At what pressure does the mean nearest-neighbour distance of Cr2MoCN2 (Amm2) come to 2.056 Å, within 0.001 Å? To answer this, we ran calculations with PBE in the unnamed plane-wave code at a sequence of settings. Our runs are restricted to 0, 2, 4 and 6 GPa, which means any answer must come from among these points.

A first run at 0 GPa yielded 2.068 Å. The value obtained so far was too high, and since pressure usually brings the atoms closer together, the search moved to 2 GPa, which gave 2.064 Å.

The last two runs, joined by a straight line, point to about 6.0 GPa. At 6 GPa, the nearest setting we could use, the calculation gave 2.056 Å. Since this is within the tolerance, the search was complete.

All of the runs described above appear in the next table, listed in the sequence in which they were made.

| pressure (GPa) | mean nearest-neighbour distance (Å) |
|---|---|
| 0 | 2.068 |
| 2 | 2.064 |
| 6 | 2.056 |